### Looking through films that contain indium for the right surface energy

Which of the 13 films that contain indium has a surface energy of 1.2 J/m², give or take 0.1 J/m²? I checked one candidate at a time with PET-MAD-S 1.6 calculations in UPET 0.3.1. The table below collects the mean nearest-neighbour distance of the candidates from earlier calculations.

```
candidate          crystal structure    film  mean nearest-neighbour distance (Å)
TaInS2(11-20)                  P-6m2   5.0 Å                                 2.51
AlIn3N4(11-20)                  P3m1   3.4 Å                                 1.95
AlGaIn3Sb3N2(010)                 Cm   6.0 Å                                 2.22
InPt3(111)                Cu3Au type   4.6 Å                                 2.77
Ga2InN3(10-10)                 P-3m1   8.0 Å                                 1.95
GaIn4As3P2(100)                 Imm2   4.2 Å                                 2.49
AlGaInP3(010)                     Cm   4.0 Å                                 2.33
AlGaInSb3(11-20)                P3m1   6.6 Å                                 2.68
InTl(10-10)                     R-3m   6.0 Å                                 3.14
In5As2P3(010)                     Cm   8.6 Å                                 2.55
InTe(100)                     I4/mcm  12.9 Å                                 3.00
In2AsN(11-20)                   P3m1   5.8 Å                                 2.23
InBi(110)                zinc blende  19.4 Å                                 2.92
```

The guide here was a trend from earlier results for films that contain indium, in which a larger mean nearest-neighbour distance mostly comes with a lower surface energy.

Starting with AlGaInP3(010), I got a surface energy of 0.7 J/m². Since the result was too low, I moved to a crystal with a smaller mean nearest-neighbour distance, AlIn3N4(11-20) (1.95 Å), and got 1.2 J/m². Since this is within the tolerance, this crystal is the answer, found after two runs.